### Screening crystals of space group C2/m for a target maximum atomic spin moment

Calculations with LDA in VASP were made one candidate at a time to find which of 8 crystals of space group C2/m had a maximum atomic spin moment of 1.057 μB, with a tolerance of 0.060 μB. All structures used here had first been relaxed with PBE.

Earlier calculations had already given the density of states near the Fermi level for every candidate. These values are collected below.

\begin{tabular}{lr}
\hline
candidate & DOS within 0.2 eV of the Fermi level (states/eV per atom) \\
\hline
Co2NiSn2S2 & 0.9 \\
ZrVCr4C4 & 1.0 \\
Sc2CoRuO6 & 0.5 \\
HfVCr4C4 & 1.0 \\
NiCu & 1.1 \\
CoCu & 0.9 \\
Mn4AlGaB4 & 0.7 \\
Nb3Cr2N5 & 0.6 \\
\hline
\end{tabular}

Previous results had indicated that, among crystals of space group C2/m, a higher density of states near the Fermi level usually meant a smaller maximum atomic spin moment, and candidates were chosen with this in view. The first crystal calculated was Nb3Cr2N5. Its maximum atomic spin moment came out at 2.261 μB. Since the result was too high, the search moved to Co2NiSn2S2, a crystal with a higher density of states near the Fermi level of 0.9 states/eV per atom. Its value was 0.002 μB. Since the result was too low, the search moved to Mn4AlGaB4, a crystal with a lower density of states near the Fermi level of 0.7 states/eV per atom. Its value was 0.323 μB. The search concluded after three runs without identifying the crystal. The interval from 0.6 states/eV per atom to 0.7 states/eV per atom was where its density of states near the Fermi level should have fallen, as judged from the results and the rule that had directed the search. None of the untried candidates had a value in that range. The closest value recorded was 0.323 μB, belonging to Mn4AlGaB4.